Task: among 11 crystals that contain aluminium, identify one whose maximum zone-centre phonon frequency without LO shift is 300.4 cm⁻¹ to within 6.0 cm⁻¹. The maximum zone-centre phonon frequency without LO shift is obtained with PBEsol calculations in the unnamed code, one crystal at a time. For reference, earlier calculations provide the mean nearest-neighbour distance of every candidate:

| candidate | mean nearest-neighbour distance (Å) |
|---|---|
| Nb3AlCu2 (P4/mmm) | 2.7355 |
| Y6Al2C (Fm-3m) | 2.5913 |
| AlGaInAs3 (P6_3mc) | 2.4835 |
| NbAlC2 (P3m1) | 2.0559 |
| AlAgSe2 (I-42d) | 2.4543 |
| YAl3 (Fm-3m) | 2.9388 |
| Al2Cu2SeS3 (C2) | 2.2833 |
| Ti3Al (Cu3Au type) | 2.8315 |
| TiAlW2 (P4/mmm) | 2.6628 |
| Zr3Al3NiCu2 (P-62m) | 2.5576 |
| Al5Sb3As2 (Imm2) | 2.5270 |

We are guided by earlier results for crystals that contain aluminium: where the mean nearest-neighbour distance is larger, the maximum zone-centre phonon frequency without LO shift is mostly lower.

First, Y6Al2C: 452.1 cm⁻¹. Above target, so the next candidate has a larger mean nearest-neighbour distance. This is YAl3, at 2.9388 Å, giving 255.9 cm⁻¹. From the last two results, a straight line places the target at about 2.8600 Å in mean nearest-neighbour distance. We take Ti3Al (2.8315 Å) and obtain 300.6 cm⁻¹. This is the crystal we were looking for, so the search ends here.